The aim was to find the biaxial strain in the (0001) plane that brings the density of Lu (hcp) to 10.076 g/cm³, within 0.020 g/cm³. The calculations used optB88-vdW in CP2K. Only the settings 0, +1, +2 and +3 % can be computed.

A first calculation at 0 % yielded 10.401 g/cm³.

So far the result is too high. It is known that stretching a crystal usually lowers its density. The search therefore moves to +2 %. There the value is 10.087 g/cm³.

This lies within the tolerance of the target value. No further runs are needed.